Among 12 crystals that contain boron, a crystal is sought with a cohesive energy of 3.728 eV/atom, within a tolerance of 0.050 eV/atom. The cohesive energy of each candidate is calculated in turn with RPA@HF, using VASP. The geometries were not optimised in this step, having previously been relaxed with r2SCAN. The following table lists the candidates together with their known mean atomic mass.

| candidate | structure | mean atomic mass (u) |
|---|---|---|
| LiBS2 | I-42d | 20.47 |
| B4AsP3 | Cm | 26.39 |
| BAs | zinc blende | 42.87 |
| CuBS2 | I-42d | 34.62 |
| BP | wurtzite | 20.89 |
| AlInBP3 | Cm | 40.92 |
| BAs | wurtzite | 42.87 |
| BP | zinc blende | 20.89 |
| AgSiBO4 | I-4 | 30.11 |
| AgGeBO4 | I-4 | 36.47 |
| BSb | wurtzite | 66.28 |
| B2AsP | Cm | 31.88 |

Previous results for crystals that contain boron indicate that the cohesive energy is mostly lower where the mean atomic mass is higher. This relation informs the selection. BAs (wurtzite) is calculated first and gives 4.254 eV/atom. Since the value exceeds the target, the next candidate should have a higher mean atomic mass. The choice falls on BSb (66.28 u), which gives 3.740 eV/atom. The result matches the target of 3.728 eV/atom, so this crystal is the one sought.